### Screening point defects in crystals that contain carbon for a chosen value of change in volume per atom

I looked for a crystal among 15 point defects in crystals that contain carbon whose change in volume per atom is 1.165 %, allowing 0.200 % either way, using GFN1-xTB in tblite on one candidate at a time. From earlier calculations I already have the distance to the site's neighbours for every candidate, listed below.

| candidate | crystal structure | defect | mean distance to neighbours (Å) |
|---|---|---|---|
| Si6SnC7 | R3m | 4.76% P | 2.240 |
| Ti8C5 | R-3m | 12.5% Zr | 2.274 |
| Ti4C3N | R-3m | Cl-doped, cell of 32 atoms | 2.326 |
| Si4Ge3C | P-43m | 6.25% Al | 2.262 |
| Si7SnC8 | Cm | 7.14% Bi | 2.178 |
| Si5SnC6 | P3m1 | In-doped, cell of 36 atoms | 2.223 |
| GeSiC2 | P-4m2 | Bi-doped, cell of 32 atoms | 2.307 |
| Si3Ge2SnC2 | P3m1 | In-doped, cell of 32 atoms | 2.240 |
| Si3PbC4 | P3m1 | Ta-doped, cell of 32 atoms | 2.138 |
| Ti6CN5 | C2/m | 20% O | 2.159 |
| Si2GeC3 | P3m1 | P-doped, cell of 24 atoms | 1.906 |
| Si5PbC6 | P3m1 | Al-doped, cell of 36 atoms | 2.132 |
| Si3Ge2C | Imm2 | 16.7% Ga, +1.6% biaxial strain in the (001) plane | 2.357 |
| GeC | R3m | In-doped, cell of 30 atoms | 2.210 |
| Si4PbC5 | R3m | Ge-doped, cell of 40 atoms | 2.048 |

For point defects in crystals that contain carbon, earlier results suggest that the change in volume per atom is mostly larger when the distance to the site's neighbours is larger. I pick the next candidate with this in mind. I start with P-doped Si2GeC3, which gives -0.413 %. To bring the value up I go to a larger distance to the site's neighbours: Ge-doped Si4PbC5 at 2.048 Å gives 0.343 %. Drawing a straight line through the two most recent results, the target corresponds to a distance to the site's neighbours of roughly 2.202 Å. Of the candidates left, In-doped GeC (2.210 Å) is nearest, and its result is 0.933 %. The last two results define a straight line that reaches the target at a distance to the site's neighbours of about 2.274 Å. Of the candidates not yet calculated, Ti8C5 with 12.5% Zr (2.274 Å) is closest, and its result is 1.349 %. This crystal meets the target within the tolerance, and I stopped after four runs.